At which biaxial strain in the (110) plane does the mean nearest-neighbour distance of Sr2VIrO6 (I4/m) come to 2.0204 Å, within 0.0007 Å? I answered this with PET-OMAD-S+D3(BJ) calculations in UPET. The available settings are 0, +1, +2 and +3 %. No runs are possible between or beyond these values.

The search began at 0 %, with a result of 2.0174 Å. The current value is too low. Stretching a crystal usually moves its atoms apart, so I chose +2 % as the next setting. It gave 2.0255 Å. A straight line through the last two runs reaches the target at about +0.7 %. The nearest setting available is +1 %, and it gave 2.0208 Å. Since this lies within the tolerance, no further runs were needed. The search took three runs in total.